Among 8 films with (001) faces, we look for an electron affinity of 2.898 eV, within 0.100 eV. Calculations with r2SCAN in GPAW 26.7.0 test the candidates one after another. Earlier calculations give the band gap of each candidate. The table lists them.

| candidate | crystal structure | film | band gap (eV) |
|---|---|---|---|
| KHgS(001) | C2/m | 7.1 Å | 1.48 |
| BaMoS4(001) | I4_1/a | 12.2 Å | 1.44 |
| TaAlO4(001) | P2/c | 9.8 Å | 3.47 |
| BaO(001) | rock salt | 8.4 Å | 2.42 |
| AlAs(001) | Pa-3 | 3.5 Å | 2.20 |
| MgO(001) | rock salt | 4.2 Å | 3.99 |
| CdCl2(001) | Pnnm | 9.7 Å | 3.07 |
| In2O3(001) | C2/m | 19.8 Å | 1.36 |

For films with (001) faces, earlier results help. When the band gap is larger, the electron affinity is mostly smaller. The choice follows this trend.

We start with In2O3(001). The result is 5.364 eV.

The value is above the target. Next is CdCl2(001), with a larger band gap of 3.07 eV. It gives 4.602 eV.

Above target, so the search turns to a larger band gap. MgO(001) has 3.99 eV and gives 1.482 eV.

By a straight line through the last two points, the target needs a band gap near 3.57 eV. TaAlO4(001) is closest, at 3.47 eV, and gives 3.589 eV.

The search ends here without a match. From the results so far and the rule behind the search, the wanted crystal should have a band gap between 3.47 eV and 3.99 eV. None of the untried candidates falls in that range. The closest result came from TaAlO4(001), at 3.589 eV.